# Adjusting biaxial strain in the (10-10) plane to reach a set mean nearest-neighbour distance for ScInO3 (R3c)

Objective: a mean nearest-neighbour distance of 2.0728 Å ± 0.0006 Å for ScInO3 (R3c), reached by adjusting the biaxial strain in the (10-10) plane. Method: PBEsol, run in the unnamed code. Only -1, -0.5, 0, +0.5 and +1 % are available as settings for the runs.

The initial calculation is made at 0 % and returns 2.0709 Å.

The result so far is too low, and stretching a crystal usually moves its atoms apart. On that basis the search continues with +0.5 %, which returns 2.0730 Å.

The search ends here, since the result is close enough to the target. Total: two runs.

From the runs, the setting for exactly 2.0728 Å is estimated by interpolation at about +0.452 %.